Which of these 11 crystals of two elements has a band gap of 7.587 eV, within 0.100 eV? I calculate the band gap one candidate at a time, with HSE06 in VASP 6.6.1. Before computing the values, I relaxed the structures with LDA.

The table gives the known mean atomic mass of every candidate.

```
candidate    structure  mean atomic mass (u)
GeSe         rock salt                    76
GaN        zinc blende                    42
MnSe         NiAs type                    67
SbAs3              R3m                    87
Cu2Se            Pn-3m                    69
InP           wurtzite                    73
PtAs2             C2/c                   115
In2O             Pn-3m                    82
FeS2              Pa-3                    40
MnTe         NiAs type                    91
SiO2          P4_32_12                    20
```

Previous results for crystals of two elements link mean atomic mass and band gap. Those with a higher mean atomic mass mostly have a smaller band gap, and I choose on that basis.

1. First candidate: InP. Result: 1.719 eV.
2. Below target. The next choice is SiO2, with a lower mean atomic mass of 20 u, giving 7.567 eV.

This is the crystal I was looking for.